At which thickness of a film with (100) faces does the density of states near the Fermi level of Ge3C (P-4m2) reach 0.229 states/eV per atom, within 0.009 states/eV per atom? Calculations with PBEsol in GPAW answer this. Runs could be performed at 5.4, 9.1, 12.7 and 16.3 Å and at no other settings.

Starting at 12.7 Å, the value obtained is 0.159 states/eV per atom.

This is too low, and one run does not show which way to go, so a second run is made at 16.3 Å. It gives 0.127 states/eV per atom.

On the opposite side, at 9.1 Å, the value becomes 0.224 states/eV per atom, the previous step having gone the wrong way.

That result is within the tolerance, and no further runs were needed.